Which of 8 crystals of space group Fm-3m has a Young's modulus of 206.97 GPa, within 7.00 GPa? Runs with SevenNet-l3i5+D3(BJ) in SevenNet test one candidate at a time. Earlier calculations give the formation energy of each candidate. The table lists them.

```
candidate   formation energy (eV/atom)
Ba2HfTiSe6                       −1.53
Ba2SnPbO6                        −2.04
SrHf2PbO6                        −3.03
HfTiPb2O6                        −2.48
Ba2TaGaO6                        −2.81
Li6CdBr8                         −1.62
Na6AgAuO2                        −0.77
Ba2TiPbO6                        −2.49
```

Earlier results for crystals of space group Fm-3m show a trend. Those with a higher formation energy mostly have a lower Young's modulus. This guides the choice of candidates.

1. Start with SrHf2PbO6. The run gives 234.21 GPa.
2. The result is too high. Next is a crystal with a higher formation energy: Ba2TiPbO6, with −2.49 eV/atom. It gives 200.93 GPa.

The result is within the tolerance. This crystal is the answer. The search took two runs.